Looking for the thickness of a film with (11-20) faces that puts the minimum direct gap of LiBC (P6_3/mmc) at 1.083 eV to within 0.030 eV, using r2SCAN calculations in VASP. The available settings are limited to 4.1, 5.5, 6.9 and 8.2 Å, and the answer must be sought among these.

Run 1 at 4.1 Å gives 0.870 eV. First run was at the edge of the available settings, and the value fell short. That leaves only settings on one side to try. Running 6.9 Å next: 1.393 eV. With the target between 4.1 Å and 6.9 Å, the next run is at 5.5 Å. It gives 1.101 eV. That is within the tolerance, so the search stops here after three runs.